The objective was an extinction coefficient at 589 nm of 0.67 (tolerance 0.01) for PbO2 (rutile), adjusted through the biaxial strain in the (001) plane. Runs were done in VASP 6.6.1 with SCAN+rVV10. Runs were possible only at 0, +1, +2 and +3 %.

The first run, at +2 %, gave 0.63. Too low. A further run at +3 % was made to establish the direction and returned 0.67. The tolerance was met, and the search ended here.